Which of 8 crystals of space group P4/mmm that contain silver has an elastic constant C44 of 28.8 GPa, within 2.0 GPa? To find out, we calculate the elastic constant C44 with SevenNet-0 in SevenNet 0.13.0 for one candidate after another. Earlier calculations give the volume per atom for every candidate, as shown in the following table.

| candidate | volume per atom (Å³) |
|---|---|
| NiAg | 14.197 |
| TiAl2Ag | 16.598 |
| Ba2InAgO4 | 19.544 |
| CoCu6Ag | 12.552 |
| NiCu2Ag | 13.117 |
| NiCu4Ag2Pt | 13.685 |
| LiAgF2 | 13.738 |
| InAg2Ge | 19.893 |

Earlier results for crystals of space group P4/mmm that contain silver show that those with a larger volume per atom mostly have a lower elastic constant C44. This guides the choice of the next candidate.

The first candidate is NiCu4Ag2Pt, whose elastic constant C44 comes out at 50.9 GPa. Since the result exceeds the target, the next choice is TiAl2Ag, whose volume per atom of 16.598 Å³ is larger. It yields 29.1 GPa. That matches the target of 28.8 GPa, so this crystal is the one sought.